**TaNb3N4 (R-3m): finding the pressure that gives the wanted mean nearest-neighbour distance**

Here we look for a pressure that brings the mean nearest-neighbour distance of TaNb3N4 (R-3m) to 2.1728 Å. The tolerance is 0.0004 Å. The runs use PBEsol in the unnamed plane-wave code. Pick from 0, 1.5, 3 and 4.5 GPa. Those are the only settings we can run.

At 1.5 GPa, the first run gives 2.1786 Å. With the value too high, we look to what we know: pressure usually brings the atoms closer together. This points to 3 GPa, which gives 2.1755 Å. From the last two runs, a linear estimate puts the target at about 4.3 GPa. We take 4.5 GPa, the closest available. It gives 2.1726 Å. That falls within the tolerance. We are done after three runs.